We searched for the pressure that brought the isotopically pure lattice thermal conductivity at 300 K of Mg2GeO4 (spinel) to 40 W/(m K), within 1 W/(m K), using PBEsol calculations performed with VASP. The grid of settings comprised 0, 3, 6 and 9 GPa only.

A first calculation was made at 9 GPa and gave 50 W/(m K). Since the result from the extreme setting used first was too high, all remaining candidates lay on one side of it. The run with 6 GPa followed and yielded 45 W/(m K). The straight line through the previous two runs crossed the target at about 3.0 GPa. At 3 GPa, the setting nearest to this, the value was 39 W/(m K). The value was within the tolerance, and the search was complete after three runs.